Tuning the density of Ta3Nb3Ga2 (Pmm2) by strain along [100] under uniaxial stress

The target is a density of 11.954 g/cm³ for Ta3Nb3Ga2 (Pmm2), to within 0.008 g/cm³. The setting varied is strain along [100] under uniaxial stress, and each run uses PBEsol in VASP. Runs exist for -3, -2, -1 and 0 % only.

Starting at 0 % yields 11.856 g/cm³.

The value so far is too low. Since stretching a crystal usually lowers its density, the next setting is −2 %, on the side this points to. It gives 11.954 g/cm³. That result meets the target of 11.954 g/cm³ within the tolerance, so no further runs are needed.